Here we search 14 films with (10-10) faces for one with a surface energy of 0.50 J/m², with a tolerance of 0.10 J/m². Each step is a PBE calculation in the unnamed code for a single candidate. From earlier calculations, we already know the mean nearest-neighbour distance of each candidate. They are listed here.

```
candidate	crystal structure	film	mean nearest-neighbour distance (Å)
GaAs(10-10)	wurtzite	17.5 Å	2.4635
PtSb2(10-10)	P-3m1	10.4 Å	2.6542
NbMoAs2(10-10)	P-3m1	8.6 Å	2.5102
TaW2(10-10)	CdI2 type	15.8 Å	2.6947
WC(10-10)	wurtzite	10.8 Å	2.0025
TiAgGe(10-10)	P-62m	5.8 Å	2.6195
ZrHf2Ta3N6(10-10)	P-62m	9.2 Å	2.1394
Mn3Ga2InNi6(10-10)	P-3m1	10.8 Å	2.4526
Pd(10-10)	hcp	14.4 Å	2.7293
Mg6Te2SeS3(10-10)	P31m	19.2 Å	2.5108
CuAu5Sn6(10-10)	P-3m1	11.4 Å	2.7692
Cs2BrCl(10-10)	R-3m	8.9 Å	3.3723
ZrTa2N3(10-10)	P-62m	13.7 Å	2.1006
Sc2VN3(10-10)	P-3m1	13.3 Å	2.0822
```

When we look at earlier results for films with (10-10) faces, a larger mean nearest-neighbour distance tends to go with a lower surface energy. That gives us a sensible way to choose.

To begin, we take NbMoAs2(10-10), which gives 1.36 J/m².

Too high. The next candidate should have a larger mean nearest-neighbour distance, so we take CuAu5Sn6(10-10), at 2.7692 Å, and get 0.59 J/m².

This is within the tolerance of the target, so this crystal is the one we were looking for.